**Finding the right share of Zr replaced by Ti for a chosen volume per atom in Zr4HfN5 (Immm)**

We look for the share of Zr replaced by Ti that gives Zr4HfN5 (Immm) a volume per atom of 11.4 Å³, within 0.1 Å³. Each run is an RPBE calculation in SIESTA. Runs were possible at a fixed set of settings only. These were 0, 25, 50, 75 and 100 %.

The first run is at 25 %. It gives 11.8 Å³.

That is too high. One run does not show which way to go, so we try 50 %. It gives 11.4 Å³.

This is close enough to the target of 11.4 Å³. The search stops after two runs.